Calculations with WC in SIESTA determine the biaxial strain in the (001) plane at which the density of TiSi2 (Fddd) comes to 4.131 g/cm³, within 0.008 g/cm³. Calculations are available only at 0, +0.75, +1.5 and +2.25 %.

At +2.25 %, the first result is 3.981 g/cm³. The current value is too low. It is known that stretching a crystal usually lowers its density, so the search moves to +1.5 % and obtains 4.032 g/cm³. A straight line through the last two runs reaches the target at about +0.04 %. The nearest available setting, 0 %, gives 4.136 g/cm³. This meets the target within the tolerance, and no further runs are needed.